## Search for a target work function among films that contain nitrogen

The search covers 11 films that contain nitrogen, with the goal of a work function of 2.95 eV to within 0.08 eV. Candidates are calculated one by one with PBEsol as implemented in GPAW.

From earlier calculations, the mean nearest-neighbour distance is known for every candidate. The values are shown below.

| candidate | crystal structure | film | mean nearest-neighbour distance (Å) |
|---|---|---|---|
| Hf3TiN2(010) | Amm2 | 7.5 Å | 2.14 |
| ScN(110) | rock salt | 7.9 Å | 2.14 |
| HfTaCrN3(010) | Imm2 | 4.4 Å | 2.10 |
| Ba4Ca6N5(11-20) | – | 9 Å, Ba at the surface | 2.35 |
| ZrHfNbN3(110) | I4mm | 4.5 Å | 2.19 |
| ZrN(001) | rock salt | 11.4 Å | 2.23 |
| WN(11-20) | WC type | 8.5 Å | 2.12 |
| AlN(110) | rock salt | 4.3 Å | 1.99 |
| ZrTiN2(110) | P4/mmm | 11.0 Å | 2.14 |
| TaWN2(11-20) | P3m1 | 9.1 Å | 2.00 |
| ScInN2(10-10) | R-3m | 4.7 Å | 2.09 |

Earlier results for films that contain nitrogen indicate that the mean nearest-neighbour distance and the work function mostly move in opposite directions. Candidates with a larger mean nearest-neighbour distance are therefore expected to have a smaller work function. Starting with TaWN2(11-20), the search obtains a work function of 4.25 eV. Because the last result is too high, the search moves to a crystal with a larger mean nearest-neighbour distance, namely Hf3TiN2(010) (2.14 Å). The result is 3.63 eV. The value exceeds the target. The next choice is ZrN(001), which has a larger mean nearest-neighbour distance of 2.23 Å, and the calculation gives 2.38 eV. Drawing a straight line through the two most recent results points to a mean nearest-neighbour distance near 2.19 Å. Among the crystals left, ZrHfNbN3(110), at 2.19 Å, is nearest, and its result is 2.95 eV. That result is within the tolerance, so this is the crystal that was sought.